One candidate at a time, PBE calculations in GPAW 26.7.0 give the ionisation energy of 12 films with (100) faces, with the aim of reaching 8.0 eV within 0.1 eV. Values of the band gap for all candidates come from earlier calculations and are shown here.

```json
[
  {"candidate": "MgZnO2(100)", "crystal structure": "Pmmn", "film": "7.6 Å", "band gap (eV)": 0.495},
  {"candidate": "Ge3SnPb2(100)", "crystal structure": "I-4m2", "film": "4.5 Å", "band gap (eV)": 0.327},
  {"candidate": "SiGe2Sn(100)", "crystal structure": "C2/m", "film": "6.8 Å, H-capped", "band gap (eV)": 0.183},
  {"candidate": "NbVO5(100)", "crystal structure": "Pmn2_1", "film": "3.7 Å", "band gap (eV)": 2.381},
  {"candidate": "NaAg4Br5(100)", "crystal structure": "C2/m", "film": "12.0 Å", "band gap (eV)": 0.793},
  {"candidate": "YClO(100)", "crystal structure": "P4/nmm", "film": "7.8 Å", "band gap (eV)": 4.434},
  {"candidate": "TiO2(100)", "crystal structure": "P4_2/mnm", "film": "4.6 Å", "band gap (eV)": 3.210},
  {"candidate": "Zr3Hf2O10(100)", "crystal structure": "–", "film": "9 Å, Hf at the surface", "band gap (eV)": 3.067},
  {"candidate": "Ag2IBr(100)", "crystal structure": "P4/nmm", "film": "6.4 Å", "band gap (eV)": 0.507},
  {"candidate": "AlIn2Cu3O6(100)", "crystal structure": "C2/m", "film": "7.1 Å", "band gap (eV)": 0.177},
  {"candidate": "Ge4Se5S3(100)", "crystal structure": "C2", "film": "10.2 Å", "band gap (eV)": 1.315},
  {"candidate": "Si3Ge(100)", "crystal structure": "C2", "film": "6.7 Å, H-capped", "band gap (eV)": 0.678}
]
```

In earlier results for films with (100) faces, a higher ionisation energy is mostly found together with a larger band gap. This helps in picking the next candidate.

1. For the first candidate, Ge4Se5S3(100), the calculated ionisation energy is 5.7 eV.
2. With the value too low, a candidate with a larger band gap follows. TiO2(100), whose band gap is 3.210 eV, gives 8.0 eV.

This is the crystal sought, since its result meets the target of 8.0 eV.